### Which of the films with (11-20) faces has the desired ionisation energy?

The question is which of 16 films with (11-20) faces has an ionisation energy of 5.76 eV, within 0.09 eV. The ionisation energy was calculated for one candidate at a time, with HSE06 in VASP 6.6.1. Before these calculations, the structures were relaxed with a different method, PBEsol.

Listed here is the band gap of each candidate, as obtained in earlier calculations.

| candidate | crystal structure | film | band gap (eV) |
|---|---|---|---|
| CdPbTe2(11-20) | R-3m | 8.8 Å | 1.12 |
| SrMg2Bi2(11-20) | P-3m1 | 9.6 Å | 1.17 |
| LiScTe2(11-20) | R3m | 6.9 Å | 1.96 |
| Y2Al5In3N10(11-20) | – | 8 Å, Y at the surface | 2.41 |
| Al2SbAs(11-20) | R3m | 8.4 Å | 1.46 |
| HgTe(11-20) | wurtzite | 11.5 Å | 1.22 |
| Ga2InAs2P(11-20) | P3m1 | 8.1 Å | 1.78 |
| GaAlN2(11-20) | P3m1 | 9.4 Å | 3.61 |
| MgZn2CdS4(11-20) | P3m1 | 9.8 Å | 3.57 |
| Ag6TeO6(11-20) | R-3 | 10.3 Å | 1.37 |
| Hg3Te2Se(11-20) | P3m1 | 4.5 Å | 1.92 |
| Si3Sn(11-20) | P3m1 | 4.0 Å, H-capped | 3.51 |
| ZnCdHgSe3(11-20) | P3m1 | 4.2 Å | 2.62 |
| AlGaSbP(11-20) | P3m1 | 8.2 Å | 1.84 |
| In3SbP2(11-20) | P3m1 | 8.6 Å | 1.68 |
| InSb(11-20) | wurtzite | 9.2 Å | 1.59 |

The choice of the next candidate is guided by earlier results for films with (11-20) faces, in which a larger band gap mostly coincided with a higher ionisation energy.

1. For the first candidate, Si3Sn(11-20), the ionisation energy comes out as 5.95 eV.
2. Since the result is above the target, I chose a crystal with a smaller band gap, namely ZnCdHgSe3(11-20) (2.62 eV), which gave 6.18 eV.
3. This result for ZnCdHgSe3(11-20) runs against the expected trend, so the band gap cannot be relied on entirely. Since the result is above the target, I chose a crystal with a smaller band gap, namely LiScTe2(11-20) (1.96 eV), which gave 5.72 eV.

The result agrees with 5.76 eV, which identifies this crystal as the one sought.